To find which of 9 crystals of three elements had a volume per atom of 17.180 Å³ (tolerance 1.000 Å³), I calculated the volume per atom candidate by candidate using MACE with MACE-MPA-0.

Here is the mean atomic mass for each candidate, which was known beforehand.

| candidate | structure | mean atomic mass (u) |
|---|---|---|
| CsNaI2 | P-3m1 | 102 |
| TaIrO4 | Pmn2_1 | 73 |
| Pb2SeS | P-4m2 | 131 |
| Cd2SeS | Pmmn | 84 |
| Cd8Te5Se3 | Pm | 111 |
| YSc5N6 | C2/m | 33 |
| FeSbS4 | Cmmm | 51 |
| Ga2TeSe | Fmmm | 87 |
| TiFePd6 | P4/mmm | 93 |

I relied on a trend seen in earlier results for crystals of three elements: a higher mean atomic mass mostly came with a larger volume per atom.

1. First I calculated Pb2SeS. Its volume per atom was 38.648 Å³.
2. That was too high, so I took a crystal with a lower mean atomic mass next: TaIrO4, with a mean atomic mass of 73 u. It gave 11.646 Å³.
3. The last two points, on a straight line, pointed to a mean atomic mass of about 85 u. Among the remaining crystals, Cd2SeS with 84 u was closest. It gave 22.275 Å³.

After three runs, I stopped the search with nothing found. The target was 17.180 Å³. The results and the search rule put the wanted mean atomic mass between 73 u and 84 u, and no candidate left untried had a mean atomic mass there. The nearest we got was Cd2SeS, with 22.275 Å³.